A search was made among 10 crystals of space group Imma that contain sulfur for a band gap of 1.166 eV, within 0.030 eV, with each candidate calculated in turn using PBEsol in VASP 6.6.1.

Earlier calculations had already provided the formation energy for each candidate, as shown below.

```
candidate  formation energy (eV/atom)
PtSnS4                         −0.447
YAlS3                          −1.500
Mg3SiS                         −0.458
PdMoS4                         −0.354
Mg4TeSeS2                      −1.201
WS3                            −0.299
LiTaGaS4                       −0.931
WMoS3O                         −0.732
Sr3SiS                         −0.976
Ca3SiS                         −1.018
```

Earlier work on crystals of space group Imma that contain sulfur had shown a general tendency for a higher formation energy to accompany a smaller band gap, and the search followed this tendency. The first calculation, for LiTaGaS4, yielded 0.000 eV. To raise the result, a candidate with a lower formation energy was selected, namely YAlS3 (−1.500 eV/atom). It gave 1.162 eV. The value agreed with the target of 1.166 eV, so this crystal was taken as the one sought.